**Adjustment of biaxial strain in the (0001) plane to set the mean nearest-neighbour distance of AlGa2AsP2 (P3m1)**

Calculations with PBE in VASP were used to find the biaxial strain in the (0001) plane giving AlGa2AsP2 (P3m1) a mean nearest-neighbour distance of 2.398 Å, within 0.002 Å. Only the settings -3.6, -2.4, -1.2 and 0 % were available for the runs.

The search began at -2.4 %, which gave 2.376 Å. With the value so far too low, the search moved to the side indicated by the physics, because stretching a crystal usually moves its atoms apart. The run at -1.2 % gave 2.391 Å. The right way, but not far enough: a run at 0 %, further along, gave 2.398 Å. This was close enough to 2.398 Å, and the search was closed after three runs.